Adjustment of shear strain between [0001] and [11-20] for a prescribed band gap of MgSe (wurtzite)

Sought: the shear strain between [0001] and [11-20] that gives MgSe (wurtzite) a band gap of 3.421 eV, within 0.005 eV. All runs were made with HSEsol in VASP 6.6.1. The crystal structures had been relaxed with PBEsol before these calculations. No settings other than 0, +1.8, +3.6 and +5.4 % were considered in the calculations.

First, a run at +1.8 % is performed, giving 3.507 eV. This is too high, and the direction cannot be told from one run, so a second run is made at +5.4 %, giving 3.424 eV. The deviation from the target is within the tolerance. The search was therefore closed.